Search for the biaxial strain in its plane that yields a target electron affinity in WS2 (single layer)

The biaxial strain in its plane at which the electron affinity of WS2 (single layer) reaches 4.14 eV, within 0.03 eV, is determined from PBE calculations performed with Quantum ESPRESSO 7.5. The accessible settings were limited to 0, +1, +2 and +3 %, and no intermediate values were considered.

An initial run at 0 % yields 3.89 eV. The value from the first run at an extreme setting was found to be too low, which left settings on one side only. +1 % was taken next and gave 4.07 eV. The direction is confirmed but the distance is too short, so the next run is placed at +2 %. It results in 4.24 eV. No setting meets the tolerance. The neighbouring settings +1 % and +2 % give results either side of the target of 4.14 eV, but neither lies close enough. The nearer is +1 %, with 4.07 eV, and a straight line between the two results reaches 4.14 eV at about +1.4 %.